**Picking one of the crystals of two elements by its maximum zone-centre phonon frequency without LO shift**

Among 12 crystals of two elements, we want one whose maximum zone-centre phonon frequency without LO shift is 362.78 cm⁻¹, within 20.00 cm⁻¹. The maximum zone-centre phonon frequency without LO shift comes from revPBE calculations in VASP, one crystal at a time.

The table below shows the mean nearest-neighbour distance for each candidate. These values come from earlier calculations.

| candidate | mean nearest-neighbour distance (Å) |
|---|---|
| AlB2 (P6/mmm) | 1.963 |
| Pt2Si (I4/mmm) | 2.499 |
| SiGe7 (Amm2) | 2.483 |
| Si2Ge (P3m1) | 2.406 |
| SiC (wurtzite) | 1.899 |
| Si3Ge (P3m1) | 2.396 |
| LiMg (CsCl type) | 3.005 |
| AlAg (WC type) | 2.825 |
| RuGe (CsCl type) | 2.642 |
| TiMo (CsCl type) | 2.755 |
| Si5Ge (Imm2) | 2.384 |
| VIr (P4/mmm) | 2.686 |

We use a trend from earlier results. In crystals of two elements, a larger mean nearest-neighbour distance usually comes with a lower maximum zone-centre phonon frequency without LO shift. We start with VIr. Its maximum zone-centre phonon frequency without LO shift comes out as 232.29 cm⁻¹. Too low. We move to a smaller mean nearest-neighbour distance and choose Pt2Si, whose mean nearest-neighbour distance is 2.499 Å. The result is 316.25 cm⁻¹. A straight line through the last two results reaches the target at a mean nearest-neighbour distance of about 2.395 Å. The nearest remaining candidate is Si3Ge, with 2.396 Å. We get 476.17 cm⁻¹. A straight line through the last two results puts the target at a mean nearest-neighbour distance of about 2.469 Å. Of the crystals left, SiGe7 comes nearest, with 2.483 Å. It gives 358.48 cm⁻¹. This value is close enough to 362.78 cm⁻¹. We have found our crystal.